Our goal is a volume per atom of 19.15 Å³ for PtS (P4_2/mmc), within 0.06 Å³, and the setting we can change is the biaxial strain in the (100) plane. We find it by running rev-vdW-DF2 calculations in CP2K 2026.2. The settings available to us are limited to -3, -1.5, 0, +1.5 and +3 %, so the search has to stay within these values.

As a starting point we choose -1.5 %, and the calculation gives 18.54 Å³. At this point the result is too low. Here a basic fact helps us: stretching a crystal usually gives it more volume. Following it, we choose +1.5 % for the next run and obtain 19.15 Å³. We have reached 19.15 Å³ within the tolerance, and the search ends here.